Here I try to find, out of 8 crystals that contain selenium, one whose formation energy is −0.91 eV/atom within 0.02 eV/atom. Each candidate is calculated separately with PET-OMAD-S in UPET 0.3.1.

The mean atomic mass of each candidate is already known and is listed below.

| candidate | mean atomic mass (u) |
|---|---|
| Cd2HgSe3 (I-4m2) | 110.4 |
| Zn2HgTe2Se (I-4m2) | 110.9 |
| Sc2In2GeSnSe8 (C222) | 81.6 |
| Zn3Hg2SeS4 (R3m) | 80.5 |
| Mg3CdHgSe4S (Pm) | 73.4 |
| AlInCdSe4 (I-4) | 81.4 |
| Sn4Pb4TeSe3S4 (I4/mmm) | 112.3 |
| ZrHfSe4 (I-4m2) | 97.6 |

In earlier results for crystals that contain selenium, the formation energy mostly rises with the mean atomic mass, so a higher mean atomic mass points to a higher formation energy. I picked candidates on that basis. My first calculation is for Cd2HgSe3 and gives −0.44 eV/atom. Too high, so next comes Sc2In2GeSnSe8 with a lower mean atomic mass of 81.6 u, giving −0.78 eV/atom. That is too high, so I take a crystal with a lower mean atomic mass next: Mg3CdHgSe4S, with 73.4 u. It gives −0.90 eV/atom. So this crystal is the one I was looking for, found after three runs.